Using PBEsol in GPAW, we look for the biaxial strain in the (11-20) plane at which the strain normal to the plane of Al2GaAs3 (P3m1) comes to -0.6 %, with a tolerance of 0.1 %. Only the settings -2, -1, +1 and +2 % are open to us for calculations.

We begin with a run at +2 %, which gives -1.1 %. So far the result is too low. We know that a crystal that is stretched in a plane usually gets thinner across it. This points to +1 %, which yields -0.6 %. The search stops here, with two runs in total, because this value matches -0.6 % closely enough.